We want the pressure at which AlIr (CsCl type) has a lattice parameter a of 2.961 Å, within 0.002 Å. To find it, runs are made with PET-MAD-S 1.6 in UPET. Only the settings 0, 2, 4, 6 and 8 GPa are available for calculation.

A first calculation at 0 GPa yields 2.998 Å.

The value so far is too high. Since pressure usually shortens the lattice parameters, the next setting to try is 2 GPa, which gives 2.988 Å.

The last two points, joined by a straight line, reach the target at about 7.4 GPa. The closest available setting, 8 GPa, gives 2.961 Å.

That is close enough to the target to count, and the search ends here.